## Target Debye temperature of MgSe (rock salt) and the corresponding strain along [110] under uniaxial stress

For MgSe (rock salt), the strain along [110] under uniaxial stress that brings the Debye temperature to 392.88 K within 0.80 K was sought through calculations with PBEsol in Quantum ESPRESSO. No settings other than -1.5, 0, +1.5 and +3 % can be used in the calculations.

The first run, at +3 %, gave 382.47 K. Since the first run, at the outermost setting, gave too low a value, only one direction was left open. Accordingly, 0 % was examined next, and 391.24 K was obtained.

The direction proved correct but the step too small, and a further run at −1.5 % gave 395.14 K. The search was concluded without success. Neighbouring settings −1.5 % and 0 % give results on either side of 392.88 K, but outside the tolerance. A linear estimate puts the target at roughly −0.6 %, while the best available result is 391.24 K, for 0 %.